Tuning the lattice parameter c of InAgSO (P3m1) by pressure

The search concerns InAgSO (P3m1) and asks which pressure brings its lattice parameter c to 6.362 Å, within 0.003 Å. The answer is obtained from PBEsol calculations in GPAW. Calculations are available only at 0, 1, 2 and 4 GPa.

The first run, at 0 GPa, gives 6.403 Å. So far the result is too high. It is known that pressure usually shortens the lattice parameters. The search therefore moves to 2 GPa, and the result there is 6.364 Å. The result meets the target of 6.362 Å within the tolerance, so the search stops after two runs.